We search for the share of Cr replaced by Nb that brings the density of states near the Fermi level of Cr3Ga (Pm-3n) to 1.008 states/eV per atom. The tolerance is 0.050 states/eV per atom. All runs use RPBE in GPAW. The crystal structures were relaxed beforehand with PBEsol. The runs are limited to 0, 33.3, 83.3 and 100 %.

A run at 100 % comes first. It gives 1.243 states/eV per atom. The first run sat at the edge of the available settings. Its value came out too high. All remaining candidates lie on one side, and 83.3 % is next. It yields 1.090 states/eV per atom. The value moved toward the target but did not reach it. A run further on, at 0 %, gives 0.648 states/eV per atom. Since the target falls between the results at 0 % and 83.3 %, 33.3 % comes next. There the value is 0.861 states/eV per atom. No setting meets the target. The results for the neighbours 33.3 % and 83.3 % bracket 1.008 states/eV per atom, but both miss the tolerance. The nearest is 83.3 %, at 1.090 states/eV per atom. Linear interpolation puts the target near 65 %.